Candidates among crystals that contain oxygen with a prescribed transverse speed of sound

Sought: a crystal among 12 crystals that contain oxygen whose transverse speed of sound is 2.24 km/s, within 0.06 km/s. The transverse speed of sound is obtained with MACE-MPA-0 in MACE 0.3.16, for one candidate at a time.

The following table lists the candidates together with their volume per atom, taken from earlier calculations.

| candidate | structure | volume per atom (Å³) |
|---|---|---|
| TiSiPb2O6 | Fm-3m | 11.557 |
| KLaZrO4 | P4/nmm | 16.540 |
| SrZrCO | P3m1 | 18.991 |
| Sc2TiInO6 | R3 | 11.939 |
| LaMg2SbO6 | R-3 | 13.235 |
| YNbCd2O6 | Cc | 15.363 |
| Sr3HfTa2O9 | Cmmm | 13.659 |
| Sr2NbSnO6 | P4/mmm | 13.848 |
| Zn5CuO6 | Cm | 12.353 |
| Cd2SiGeO6 | R3 | 11.270 |
| YSbO4 | I4_1/amd | 15.173 |
| Ca2Zn2CdO5 | R3m | 15.588 |

A trend known from earlier results for crystals that contain oxygen was used: a larger volume per atom mostly goes with a lower transverse speed of sound.

The first candidate is Cd2SiGeO6, and its transverse speed of sound comes out as 2.96 km/s. A crystal with a larger volume per atom is required, as the last value is too high. Sr3HfTa2O9, whose volume per atom is 13.659 Å³, yields 3.10 km/s. Contrary to the rule of thumb, Sr3HfTa2O9 lies further from the target. The volume per atom alone therefore does not decide the result, and the search goes on. With the result too high, KLaZrO4 is taken next, as its volume per atom of 16.540 Å³ is larger. It gives 2.96 km/s. Since the value is too high, a candidate with a larger volume per atom is chosen. SrZrCO (18.991 Å³) gives 2.27 km/s. The target of 2.24 km/s is matched within the tolerance by this crystal, and the search was closed after four runs.